A target minimum direct gap: choosing among crystals of space group R-3c

We look for a minimum direct gap of 3.05 eV, within 0.10 eV, among 11 crystals of space group R-3c, calculating one candidate at a time with PBE in Quantum ESPRESSO 7.5. The crystal structures were relaxed beforehand with another method, PBEsol. The mean atomic mass of every candidate is already known:

```
candidate,mean atomic mass (u)
AlGaO3,28.9
LiBiO3,52.8
LiTaO3,47.2
Al2O3,20.4
NaNO3,17.0
Sr4PtO6,58.3
LaAlO3,42.8
LaGaO3,51.3
PtPb4O6,101.8
Ga2O3,37.5
In2O3,55.5
```

In earlier results for crystals of space group R-3c, the minimum direct gap mostly falls as the mean atomic mass rises, so a higher mean atomic mass points to a smaller minimum direct gap. This guides our choice.

Candidate one is PtPb4O6, and its minimum direct gap is 0.37 eV.

That is too low, so the next crystal should have a lower mean atomic mass: Sr4PtO6, with 58.3 u. It gives 2.26 eV.

Fitting a straight line to the last two points suggests a mean atomic mass of about 40.1 u. The candidate closest to that is Ga2O3 (37.5 u): 3.02 eV.

That matches 3.05 eV closely enough, and we have found our crystal.